We look for the biaxial strain in the (0001) plane that brings the density of Ni3SnPbS2 (R-3m) to 7.658 g/cm³ within 0.004 g/cm³, using SevenNet-l3i5 in SevenNet. The set of possible settings consists of -1.2, 0, +1.2 and +2.4 % and nothing in between.

A first run at -1.2 % returns 7.671 g/cm³. The current result is too high. We use the fact that stretching a crystal usually lowers its density and choose 0 % as the next setting. This run gives 7.660 g/cm³. This matches the target 7.658 g/cm³ within the tolerance, so no further run is needed. The search uses two runs.